The maximum atomic spin moment of Fe2CoCu (P2/m) as a function of biaxial strain in the (001) plane

The goal is a maximum atomic spin moment of 3.015 μB for Fe2CoCu (P2/m), with a tolerance of 0.005 μB. We vary the biaxial strain in the (001) plane and calculate each case with LAK in VASP 6.6.1. The crystal structures were relaxed beforehand with PBE, a different method from the one used for these values. The available settings are limited to 0, +1.2, +2.4 and +3.6 %. Other settings cannot be computed.

The first run, at +1.2 %, gives 2.981 μB.

Too low. Since one run gives no direction, the next run is at +2.4 %, and it yields 3.012 μB.

That is close enough to 3.015 μB, and we can stop here.